Screening crystals that contain cadmium for a specified elastic constant C44

Aim: to find which of 14 crystals that contain cadmium has an elastic constant C44 of 29.10 GPa, within 1.00 GPa. The elastic constant C44 is calculated with PET-OMAD-S in UPET, one candidate at a time.

The candidates and their volume per atom, as obtained in earlier calculations, are set out below.

| candidate | structure | volume per atom (Å³) |
|---|---|---|
| CdCO3 | R-3c | 11.43 |
| Zn3CdO4 | P3m1 | 12.78 |
| Na2Cd3Te4 | P-43m | 33.60 |
| CdHg2S3 | I-4m2 | 25.12 |
| CdPbTe2 | R-3m | 29.95 |
| Cd2Hg2Te3Se | R3m | 32.95 |
| KCdBi | P4/nmm | 32.82 |
| Li4Al2CdPd | R3m | 15.06 |
| Be3CdSe2S2 | P3m1 | 17.96 |
| CdSn2Se2S | P3m1 | 24.03 |
| BeCd2Se3 | I-4m2 | 23.95 |
| CdPt3 | Cu3Au type | 15.73 |
| SrZnCdAs2 | P3m1 | 23.56 |
| Mg3Cd4Se5S2 | R3m | 26.26 |

Earlier results for crystals that contain cadmium show that those with a larger volume per atom mostly have a lower elastic constant C44. This guides the choice of candidates.

KCdBi is calculated first, giving an elastic constant C44 of 9.47 GPa. The result falls short of the target. The next candidate therefore has a smaller volume per atom: CdSn2Se2S (24.03 Å³), which gives 29.10 GPa. This crystal meets the target of 29.10 GPa, which concludes the search after two runs.